We have 10 crystals that contain sulfur and want one whose effective hole mass is 0.57 mₑ, give or take 0.01 mₑ. The effective hole mass is calculated with SIESTA at the PBEsol+D3 level, one crystal at a time. A separate method, PBE, was used to relax the crystal structures before these calculations were run. The table below lists the minimum direct gap of each candidate, taken from earlier calculations.

\begin{tabular}{lr}
\hline
candidate & minimum direct gap (eV) \\
\hline
Cd6SeS5 (P3m1) & 0.8 \\
Lu3CuTe2S3 (P-62m) & 1.4 \\
Mg6SeS5 (P3m1) & 2.7 \\
Be3Cd3Se5S (P3m1) & 1.0 \\
Zn6SeS5 (P3m1) & 1.6 \\
MgZn4SeS4 (R3m) & 1.8 \\
Zn5Te2S3 (R3m) & 0.3 \\
Na2Bi2TeS3 (Cm) & 1.3 \\
Zn5CdS6 (P3m1) & 1.6 \\
Au2BiSbS4 (Cc) & 1.6 \\
\hline
\end{tabular}

A helpful pattern from earlier results on crystals that contain sulfur is that a larger minimum direct gap usually comes with a larger effective hole mass. We follow it when choosing. The search starts with Zn6SeS5, for which we obtain 0.42 mₑ. Too low. Following the rule of thumb, we move to a larger minimum direct gap and try MgZn4SeS4 (1.8 eV), which gives 0.57 mₑ. That falls within the tolerance, so the search among the crystals is complete.